The target is a mean nearest-neighbour distance of 1.672 Å for Si2As3PO14 (P1), with a tolerance of 0.001 Å. The setting varied is the biaxial strain in the (001) plane. Each run uses PET-OMAD-S in UPET. The set of possible settings was limited to -2, -1, 0, +1 and +2 %.

We begin at +1 %. The result is 1.675 Å. The result so far is too high. It is known that stretching a crystal usually moves its atoms apart. The next run therefore uses 0 %. It gives 1.672 Å. The result is within the tolerance. No further runs are needed.